Calculations with PBE in VASP were used to find the biaxial strain in the (001) plane giving MnFePt6 (P4/mmm) a volume per atom of 15.270 Å³, within 0.020 Å³. Runs were possible only at the following settings: 0, +1, +2 and +3 %.

A first run at 0 % gave 15.039 Å³.

The result up to this point was too low, and stretching a crystal usually gives it more volume. The search therefore went on with +1 %, which gave 15.165 Å³.

The last two runs, joined by a straight line, met the target near +1.8 %. The next run used +2 %, as near as was available, and gave 15.283 Å³.

With this the target was reached within the tolerance. The search took three runs in total.